### The in-plane stress of Cd2SeS (P-4m2) as a function of biaxial strain in the (001) plane

The study seeks the biaxial strain in the (001) plane at which Cd2SeS (P-4m2) has an in-plane stress of 1.08 GPa, within 0.10 GPa. We run vdW-DF-cx in SIESTA to find it. Runs are available at -3, -1.5, +1.5 and +3 % and at no other setting.

The first run, at +1.5 %, gives 0.58 GPa.

With the value too low, the study turns to the side that the physics favours, because more stretching needs more tensile stress. It runs +3 % and obtains 1.11 GPa. With this the search reaches 1.08 GPa within the tolerance and stops.